Search over thickness of a film with (100) faces for SiGeN2O (P2_1). Target band gap: 3.18 eV within 0.02 eV. Each run is an LDA calculation in VASP. The available settings are 4.8, 9.5, 14.3 and 19.1 Å. No others can be run.

At 4.8 Å, the first calculation gives 2.83 eV. Run one was at an extreme setting. The value was below the target. Only one direction is left to search. 14.3 Å was tried next. Result: 3.13 eV. Not far enough yet. Going on to 19.1 Å gives 3.17 eV. The value is within the tolerance. The target was 3.18 eV. Runs made: three runs.

Here are the runs, in the order in which they were done.

```
thickness (Å)  band gap (eV)
4.8                     2.83
14.3                    3.13
19.1                    3.17
```